Calculations with CP2K 2026.2 at the PBE level are employed to determine the biaxial strain in the (001) plane at which the density of Ti2NbVSi4 (Pmmm) equals 5.02 g/cm³ within 0.01 g/cm³. Because runs can be performed only at -3, -1.5, 0, +1.5 and +3 %, the discussion that follows is confined to these settings.

At +3 %, the initial calculation yields 4.87 g/cm³. The result so far was too low, and since stretching a crystal usually lowers its density, the next run used +1.5 %, which gave 4.94 g/cm³. The last two results, joined by a straight line, point to a setting of about −0.2 %. The nearest one, 0 %, gives 5.02 g/cm³. Since this meets the target of 5.02 g/cm³ within the tolerance, the search ended here, having required three runs in all.